The aim is to find the biaxial strain in the (110) plane at which LaYSc2O6 (I-42m) has a minimum direct gap of 3.602 eV (within 0.010 eV), using rSCAN calculations carried out with VASP 6.6.1. Before these calculations, the structures had been relaxed with PBEsol. Only the settings 0, +0.5, +1 and +1.5 % were accessible in the calculations.

The first run, at 0 %, gives 3.753 eV. The first run was made at one end of the available range, and its result was too high. Only settings on one side of it therefore remain, and the next run uses +1 %, which gives 3.596 eV. With this value inside the tolerance, the search is complete. Between the runs, interpolation gives about +0.962 % as the setting for exactly 3.602 eV.